Which of 11 crystals of space group P-62m that contain phosphorus has an elastic constant C13 of 56 GPa, within 4 GPa? To find out, the elastic constant C13 was calculated for one candidate after another with PET-OMat-S in UPET. Values of the formation energy from earlier calculations are available for all the candidates and are listed in the table.

| candidate | formation energy (eV/atom) |
|---|---|
| TaP | -0.3043 |
| FeCoP | -0.5334 |
| Hf3P2S3 | -1.1286 |
| FeAgP | 0.3384 |
| CaLiP | -1.0464 |
| CrFePt2P2 | -0.2733 |
| Zr3P2S3 | -1.1748 |
| SrLiP | -0.9673 |
| MgCuP | -0.4298 |
| Ti3P2S3 | -0.8832 |
| Ba2NaLiP2 | -0.8247 |

For crystals of space group P-62m that contain phosphorus, earlier results suggest that a higher formation energy usually goes with a higher elastic constant C13. This trend helped to decide which candidate to try next.

I began with Hf3P2S3, which gives 31 GPa.

Since the result is too low, I moved to Ti3P2S3, whose formation energy is higher at -0.8832 eV/atom, and this gives 30 GPa.

Contrary to the rule of thumb, Ti3P2S3 is further from the target, so other factors besides the formation energy must play a part. The search continues. Since the result is too low, I moved to MgCuP, whose formation energy is higher at -0.4298 eV/atom, and this gives 56 GPa.

This is close enough to 56 GPa to meet the tolerance, so this crystal is the one that was wanted.